**Searching crystals of space group P3m1 that contain nitrogen for a chosen density of states near the Fermi level**

Among 11 crystals of space group P3m1 that contain nitrogen, we want one with a density of states near the Fermi level of 0.56 states/eV per atom, give or take 0.03 states/eV per atom. The calculations use PBEsol in VASP and treat one candidate per run.

The following table gives the volume per atom for each candidate, as obtained in earlier calculations.

```
candidate,volume per atom (Å³)
CrRuWN3,9.407
GaIn2Sb2N,25.632
Ga3AsPN,17.902
NbGaN2,12.341
BSbN2,10.604
CrWMo2N4,9.401
VCrWN3,8.854
Co2IN,14.304
Ga3InAsN3,14.865
HfCrCN,9.960
Ni2NCl,12.773
```

Earlier results for crystals of space group P3m1 that contain nitrogen show that those with a larger volume per atom mostly have a lower density of states near the Fermi level. This guides which candidate to try next.

1. The search begins with GaIn2Sb2N, whose density of states near the Fermi level is 0.20 states/eV per atom.
2. Too low, so we choose a smaller volume per atom. The next candidate is Ga3AsPN (17.902 Å³), which gives 0.09 states/eV per atom.
3. Here the rule of thumb fails: the result for Ga3AsPN lies further from the target. The volume per atom is only part of the picture, and the search continues. Since the value is too low, we pick CrRuWN3, whose volume per atom is smaller at 9.407 Å³. The calculation gives 0.56 states/eV per atom.

This crystal therefore meets the target of 0.56 states/eV per atom, and the search is complete after three runs.